Adjusting strain along [11-20] under uniaxial stress to reach a target uniaxial stress for Al2GaIn4P7 (R3m)

Calculations with PBE in VASP are used to find the strain along [11-20] under uniaxial stress that gives Al2GaIn4P7 (R3m) a uniaxial stress of 1.393 GPa, with a tolerance of 0.300 GPa. Runs are available at -3, -1.5, +1.5 and +3 % and at no intermediate or further settings.

At -3 %, the first calculation gives -3.097 GPa. Because more stretching needs more tensile stress, a value that is too low indicates which side to search. The next setting was +1.5 %, and the result was 1.410 GPa.

This is sufficiently close to the target of 1.393 GPa, so the search ends after two runs. By interpolation between the runs, the value 1.393 GPa corresponds to about +1.48 %.